**Selecting from crystals of space group P2/m by their formation energies**

Calculations with PBEsol, carried out in VASP for one candidate after another, are used to find which of 10 crystals of space group P2/m has a formation energy of -2.973 eV/atom within 0.100 eV/atom.

Already available for all candidates is the mean atomic mass, listed in the following table.

```
candidate	mean atomic mass (u)
NiAu2Pt	161.9
HfTiMo2	104.6
Hf2TiGeO8	50.5
Li2NiCuO4	25.0
V2PNO	32.6
Cr3WSb4	103.4
HfTaPt2Te8	147.5
Co2PtRh	104.0
Hf3SnO8	65.2
NiSbS4	51.4
```

In the search that follows, one guide is the trend seen earlier for crystals of space group P2/m: where the mean atomic mass is higher, the formation energy is mostly higher as well. We begin with NiAu2Pt, which gives 0.087 eV/atom. With the last value too high, Hf2TiGeO8 is taken next, as its mean atomic mass (50.5 u) is lower. The calculation yields -3.003 eV/atom. Since this falls within the tolerance, the search is complete and this crystal is the answer.